### Finding a suitable shortest interatomic distance among crystals that contain molybdenum

The task is to find which of 16 crystals that contain molybdenum has a shortest interatomic distance of 2.28 Å, within 0.02 Å. We shall calculate the shortest interatomic distance with PBEsol in the unnamed code, taking one candidate after another.

Before we start, here is the mean atomic mass of each candidate, which is known in advance.

```
candidate,structure,mean atomic mass (u)
InMo3Se3,P6_3/m,91
Mo2N,R-3m,69
Mo6PbS8,R-3,69
Sr2NiMoO6,Fm-3m,43
MoS2,fluorite,53
MoS2,2H-MoS2 type,53
MoSe2,2H-MoS2 type,85
MoN,rock salt,55
MoN,P-6m2,55
BaMoO3,cubic perovskite,56
MoS2,P6_3/mmc,53
MoN,NiAs type,55
Mo5Si3,I4/mcm,71
MoRuP,Pnma,76
SrMoO3,cubic perovskite,46
MoRu3,P6_3/mmc,100
```

A helpful pattern from earlier results on crystals that contain molybdenum is that a higher mean atomic mass usually comes with a larger shortest interatomic distance. We follow it when choosing. The search starts with MoN (rock salt), for which we obtain 2.15 Å. We are below the target, so we go to Mo2N, whose mean atomic mass is higher at 69 u. This gives 2.13 Å. This time the rule of thumb fails: Mo2N is further from the target than before. So mean atomic mass is not all that counts, and we keep going. Since the value is too low, we look for a higher mean atomic mass. MoRuP has 76 u, and its result is 2.29 Å. The result is near enough to 2.28 Å, and this crystal is the one we wanted.